The task was to find which of 10 crystals that contain aluminium had a band gap of 0.551 eV, within 0.090 eV. The band gap was calculated with rev-vdW-DF2 in VASP 6.6.1 for one candidate at a time.

Before the search, the formation energy of each candidate was collected from earlier calculations:

```
candidate   structure  formation energy (eV/atom)
Ti3NbAl12       Im-3m                      -0.353
GaAlN2           P3m1                      -0.827
Al2GeTe4         R-3m                      -0.090
AlAgSb2Te5       P3m1                      -0.163
AlB3P2N2           Cm                      -0.524
AlGa3B2N6        P3m1                      -0.159
Al3InSe4           Cm                      -0.669
AlPN2            C2/m                      -0.632
AlBN2            Cmm2                      -0.910
AlInTe2         P-6m2                      -0.318
```

For crystals that contain aluminium, earlier results had shown that a higher formation energy mostly went with a smaller band gap. The next candidate was chosen with this in mind.

The first calculation was for Al2GeTe4, and the result was 0.000 eV.

This was too low, so a crystal with a lower formation energy was chosen next: AlInTe2, whose formation energy was -0.318 eV/atom. It gave 0.531 eV.

This was the crystal that was being looked for, so the search ended.